Zn3WN4 (Pmn2_1): the share of Zn replaced by Cd that gives a bulk modulus of 114.4 GPa within 1.0 GPa is sought. Each run uses PET-OMat-S in UPET. We can compute at 16.7, 66.7, 83.3 and 100 %, and at no setting in between.

Run 1: 66.7 %, result 118.7 GPa. Result too high, direction unknown. At 16.7 %: 130.9 GPa. A straight line through the last two runs reaches the target near 84 %. Nearest available setting 83.3 % gives 113.7 GPa. Close enough to the target of 114.4 GPa. Search finished.